The search concerned SiO2 (Pna2_1): at which strain along [001] under uniaxial stress would its uniaxial stress be 1.0 GPa, within 0.2 GPa? It was carried out with MACE-MPA-0 in MACE 0.3.16. Calculations could be performed at -3, -1.5, +1.5 and +3 %, and at these settings alone.

The search began at −1.5 %, where the value came out at −0.9 GPa. The current result was too low. As more stretching needs more tensile stress, the setting was moved to +1.5 %, where the value came out at 1.0 GPa. It fell within the tolerance, so the search stopped at this point.